Problem: at which share of Zn replaced by Mg does the lattice parameter a of ZnCl2 (Pna2_1) reach 6.4620 Å, within 0.0100 Å? We answer this with r2SCAN calculations in VASP. Calculations are available only at the following settings: 0, 25, 50, 75 and 100 %.

To start, we try 100 %, which gives 6.6638 Å. Here the first result is too high, and it came from an extreme setting. That leaves settings on one side only. Taking 50 % next, we obtain 6.5266 Å.

Drawing a straight line through the last two points gives an estimate of about 26 %. We run the nearest setting, 25 %, and get 6.4661 Å. We have reached the target of 6.4620 Å within the tolerance, so we stop.